At what pressure does the lattice parameter c of KLiTa2O6 (R3) reach 13.822 Å, to within 0.020 Å? This question is addressed here by calculations with PBE in SIESTA. The set of settings at which calculations were possible is limited to 0, 3, 6 and 9 GPa.

The first calculation, at 0 GPa, gives 14.036 Å.
At this stage the result is too high. It is known that pressure usually shortens the lattice parameters, and the search therefore moves to 3 GPa. This setting gives 13.910 Å.
On a linear estimate from the last two points, the target should be reached at roughly 5.1 GPa. At 6 GPa, the nearest setting available, the calculation gives 13.812 Å.
With this result inside the tolerance, the search is complete after three runs.